The task is to find, among 10 crystals that contain oxygen, a crystal whose Young's modulus lies within 5.00 GPa of 218.96 GPa. Candidates are calculated one after the other with MACE-MPA-0 in MACE.

The table below collects the formation energy of the candidates, as found in earlier calculations.

| candidate | structure | formation energy (eV/atom) |
|---|---|---|
| SnPbBiSbCl2O4 | Amm2 | -1.43 |
| SrSc2HfO6 | Pmc2_1 | -3.49 |
| ZrHfSi4Sn2O16 | P-4m2 | -2.76 |
| ScPO4 | Cmmm | -2.59 |
| MgHfO3 | Cmce | -3.29 |
| AlInCdO4 | R3m | -2.03 |
| LuTaO4 | Pc | -3.45 |
| La2ZrHfO7 | Imma | -3.71 |
| In2SiGeO7 | C2/m | -2.10 |
| LaBiO4 | C2/c | -2.16 |

Since earlier results for crystals that contain oxygen show that those with a higher formation energy mostly have a lower Young's modulus, the formation energy of each candidate offered a guide to where its Young's modulus would lie. The first candidate is LaBiO4, and its Young's modulus comes out as 125.00 GPa. This is too low, so a crystal with a lower formation energy is next: MgHfO3, whose formation energy is -3.29 eV/atom. It gives 177.96 GPa. The result lies below the target. The next candidate therefore has a lower formation energy: La2ZrHfO7, at -3.71 eV/atom, which gives 217.04 GPa. This matches the target of 218.96 GPa, so the search stops with this crystal.